The aim was to find the biaxial strain in the (010) plane for which the mean nearest-neighbour distance of HfSnPb2O6 (Pmm2) equals 2.1207 Å to within 0.0009 Å. To this end, PBE calculations were run with VASP. Calculations can be performed only at the following settings: -2, -1, 0, +1 and +2 %.

The first run, at 0 %, gave 2.1253 Å. So far the result is too high. It is known that stretching a crystal usually moves its atoms apart. Accordingly, −1 % is chosen as the next setting, and 2.1208 Å is obtained. This lies within the tolerance, and the search is ended.